The aim of this search is to find the biaxial strain in the (0001) plane at which the volume per atom of AlAgSeS (R3m) reaches 25.04 Å³, within 0.08 Å³. Each setting is checked by a calculation with PBE in VASP 6.6.1. No runs can be made between the listed settings, which are -3, -1.5, 0, +1.5 and +3 %.

A first calculation at +1.5 % yields 24.55 Å³.

The value obtained so far is too low. Because stretching a crystal usually gives it more volume, the search moves to +3 %, which gives 25.00 Å³. With this, the target of 25.04 Å³ is met within the tolerance, and no further runs are needed.